# Reaching a target volume per atom in LaFeBi2O6 (R3) by varying the pressure

This study searches for the pressure that brings the volume per atom of LaFeBi2O6 (R3) to 13.11 Å³, to within 0.10 Å³, using r2SCAN calculations in VASP. Runs can be performed at 0, 5, 10, 15 and 20 GPa, and at no settings in between.

The first run, at 20 GPa, gives 12.76 Å³. At this point the result is too low. It is known that pressure lowers the volume per atom. This points the search toward 10 GPa, where the value is 13.57 Å³. From the last two runs, a linear estimate puts the target at about 15.7 GPa. The closest setting available is 15 GPa, and there the result is 13.12 Å³. The value of 13.12 Å³ at 15 GPa satisfies the target of 13.11 Å³, and the search is complete after three runs.